## Finding the biaxial strain in the (100) plane that gives Cs2ZnCdO3 (Pc) a chosen minimum direct gap

The task is to find the biaxial strain in the (100) plane that brings the minimum direct gap of Cs2ZnCdO3 (Pc) to 0.874 eV, within 0.010 eV. Each run is a PBEsol calculation in GPAW. Runs are available only at 0, +1, +2 and +3 %.

First run: at 0 %, the result is 0.980 eV.

The first run used an extreme setting. Its value is too high. Only settings on one side remain. The next run uses +1 %. It gives 0.913 eV.

A linear estimate from the last two runs points to about +1.6 %. The closest setting we can use is +2 %. The result there is 0.846 eV.

No available setting meets the target of 0.874 eV. The neighbours +1 % and +2 % bracket it. Both results miss by more than the tolerance. The nearer one is +2 %, at 0.846 eV. Between the two, a straight line crosses the target near +1.6 %.